**Density of K5CuSb2 (R-3m) as a function of share of K replaced by Na**

The question is what share of K replaced by Na brings the density of K5CuSb2 (R-3m) to 2.933 g/cm³, give or take 0.008 g/cm³. It is settled by SevenNet-0 calculations in SevenNet. Calculations are limited to 0, 20, 60, 80 and 100 %.

The search begins at 80 %, which gives 3.144 g/cm³. Too high. The direction is not yet known, so a second run is made at 20 %. It gives 2.936 g/cm³. This lies close enough to the target of 2.933 g/cm³, and the search stops after two runs.